For MoS2 (P6_3/mmc), the volume per atom depends on strain along [11-20] under uniaxial stress. Which value gives 17.278 Å³, within 0.020 Å³? PBE+D3(BJ) calculations in the unnamed plane-wave code decide. Each run must use one of the listed settings. These are -1.5, -0.75, 0, +0.75 and +1.5 %.

Run one is at 0 %. It yields 17.308 Å³.

Here the result is too high. It is known that stretching a crystal usually gives it more volume. Following this, we try −1.5 %. It yields 17.140 Å³.

Results at −1.5 % and 0 % bracket the target. We try −0.75 %, which lies between them, and get 17.225 Å³.

No setting meets the tolerance. The target of 17.278 Å³ lies between the results for −0.75 % and 0 %, which are neighbours. Neither is close enough. The closest is 0 %, with 17.308 Å³. A straight line between the two results reaches the target at about −0.27 %.